### Tuning the lattice parameter b of Si3SnO8 (Immm) by share of Si replaced by Hf

For Si3SnO8 (Immm), which share of Si replaced by Hf gives a lattice parameter b of 6.143 Å within 0.040 Å? Calculations with PBE in the unnamed plane-wave code decide. The admissible settings are 0, 33.3, 66.7 and 100 %, and no others.

First run, at 100 %: 6.907 Å. Since the first run already sat at an end of the range and came out too high, every remaining candidate lies on one side of it. Next: 33.3 %. Result: 6.502 Å. Not yet at the target, though moving toward it. Run at 0 %: 6.118 Å. This is within the tolerance, and the search ends.